## Finding the pressure that gives GeO (P4/nmm) the wanted band gap

For GeO (P4/nmm), the task is to tune the pressure until the band gap is 1.26 eV to within 0.01 eV. The calculations were done with HSEsol in VASP. Before these calculations, the structures had been relaxed with r2SCAN+rVV10, which is another method. Keep in mind that runs are only possible at 0, 0.5, 1 and 1.5 GPa, so the answer has to be one of those settings.

At 0 GPa, the first calculation comes out at 1.42 eV.

Since the first run used an extreme setting and its value was too high, the search can only move one way from there. The next run, with 0.5 GPa, gave 1.36 eV.

The linear estimate from the last two runs is about 1.33 GPa. I used the nearest available setting, 1.5 GPa, and got 1.26 eV.

That sits within the tolerance of the target, so no further runs are needed. Total: three runs.